Which biaxial strain in the (001) plane brings the band gap of Ba2HfTiO6 (P4/mmm) to 1.82 eV? We accept anything within 0.01 eV. To find out, we run PBE in Quantum ESPRESSO. The geometries were fixed in advance. They had been relaxed with PBEsol. Nothing between the listed points is computed. The available settings are 0, +1, +2 and +3 %.

The search begins at +2 %, which gives 1.77 eV. This falls short. One run cannot show the direction, so we check 0 %. It gives 1.87 eV. Use the last two points for a linear estimate. That gives about +1.0 %. The available setting nearest to it is +1 %, with 1.82 eV. This is close enough to 1.82 eV. We are done, after three runs.